Search among crystals that contain magnesium for a given maximum zone-centre phonon frequency without LO shift

The question is which of 11 crystals that contain magnesium has a maximum zone-centre phonon frequency without LO shift of 723 cm⁻¹, within 20 cm⁻¹. I calculate the maximum zone-centre phonon frequency without LO shift with MACE-MPA-0 in MACE 0.3.16, one candidate at a time. I start from the mean atomic mass, which is available for all candidates:

```
candidate	mean atomic mass (u)
Mg2Hf (cubic Laves)	75.70
MgTi2Ga (I-4m2)	47.44
Mg2TiO4 (P-3m1)	22.92
MgTi6AlC2 (P4/mmm)	36.25
Mg4TiSiO8 (F-43m)	21.51
LaLuMgO4 (I4mm)	57.45
Mg2TiSiO6 (R3)	22.06
MgNi4S6 (R-3)	41.04
Mg3Cu8Pd (P-4m2)	57.31
Mg2AlCuS4 (I-42m)	33.42
CaMg4Ta (P-6m2)	53.04
```

Earlier results for crystals that contain magnesium show that those with a higher mean atomic mass mostly have a lower maximum zone-centre phonon frequency without LO shift. This relation guides the choice among the candidates.

For CaMg4Ta, the first candidate, I get 318 cm⁻¹. Below the target, so next comes Mg4TiSiO8, whose mean atomic mass is lower at 21.51 u. It gives 783 cm⁻¹. Linear estimate from the last two results: a mean atomic mass of about 25.58 u. Nearest remaining candidate: Mg2TiO4, with 22.92 u. Result: 738 cm⁻¹. That is within tolerance of the target, so this is the crystal the search was for.